**Which of the crystals of space group Cm meets a set minimum direct gap**

The target was a minimum direct gap of 1.51 eV, within 0.06 eV, among 13 crystals of space group Cm. Calculations used MS2 in VASP, one candidate at a time. The geometries came from an earlier relaxation with r2SCAN.

The mean atomic mass of each candidate was already known and is listed below.

| candidate | mean atomic mass (u) |
|---|---|
| Tl3AsSe2S | 125 |
| Ge3SnTe4 | 106 |
| Zn2SeS | 60 |
| Cd6HgTe6Se | 123 |
| AlGa2As2P | 58 |
| Al4AsP3 | 34 |
| AlGa2SbAs2 | 73 |
| MgZnS2 | 38 |
| Zn5HgTe6 | 108 |
| ZnCd6Te6Se | 113 |
| MgCd6Te6Se | 110 |
| Ge2Bi2Te4S | 123 |
| Al4InSb5 | 83 |

For crystals of space group Cm, earlier results indicated that the minimum direct gap was mostly smaller when the mean atomic mass was higher. Candidates were picked on that basis.

Candidate 1, MgCd6Te6Se, gave a minimum direct gap of 1.09 eV. Below target, so the search moved to a lower mean atomic mass: Al4InSb5 (83 u) gave 1.53 eV. With this result inside the tolerance, the crystal was identified and no further candidates were examined. The search used two runs.